Calculations with r2SCAN, run in VASP, are used to locate the share of Si replaced by Sn at which the Poisson's ratio of SiGe (zinc blende) comes to 0.231, with a tolerance of 0.002. Calculations are available at 0, 25, 50, 75 and 100 % and at no other settings.

We begin at 75 %, where the calculation yields 0.224. Too low as it stands, the result leaves open which direction to take, so a second calculation follows at 100 %. It yields 0.232. This lies within the tolerance of the target, and the search ends after two runs.